Crystals that contain niobium: picking a crystal with the desired density of states near the Fermi level

There are 12 crystals that contain niobium to choose from, and the goal is a density of states near the Fermi level of 1.387 states/eV per atom within 0.050 states/eV per atom. Candidates are calculated in turn with r2SCAN in Quantum ESPRESSO 7.5. Before these calculations, the structures had been relaxed with PBE.

Here is the mean atomic mass for all candidates, which was known beforehand.

```
candidate  structure  mean atomic mass (u)
NbN        NiAs type                 53.46
ZrNb5           P2/m                 92.63
TiNbN2         P-6m2                 42.20
Ti5Nb           Pmmm                 55.37
Nb3B4           Immm                 45.99
NbAlCoNi        P4mm                 59.38
NbC        rock salt                 52.46
TiNbN2        P4/mmm                 42.20
NbMo2           Fmmm                 94.94
NbN          WC type                 53.46
NbN         P6_3/mmc                 53.46
Nb2Co3Mo3       Amm2                 81.31
```

The choice follows a trend seen in earlier results for crystals that contain niobium: those with a higher mean atomic mass mostly have a higher density of states near the Fermi level as well. For TiNbN2 (P-6m2), the first candidate, the result is 0.161 states/eV per atom. That is too low, so the next pick has a higher mean atomic mass: ZrNb5, with 92.63 u. It gives 1.398 states/eV per atom. That matches the target within the tolerance, so the search stops with this crystal.